Finding the pressure that gives SiO2 (P4_12_12) a chosen Poisson's ratio

The task is to find the pressure at which SiO2 (P4_12_12) has a Poisson's ratio of 0.157, within 0.020. The calculations use PBEsol in VASP. Runs are possible only at 0, 1.5, 3 and 6 GPa.

At 3 GPa, the first calculation gives -0.007.

The value is below the target. With one point the direction is unknown. A second run at 1.5 GPa gives -0.124.

The linear estimate from the last two runs is about 5.1 GPa. The next run uses the nearest available setting, 6 GPa, and gives 0.151.

This is within the tolerance. The search ends.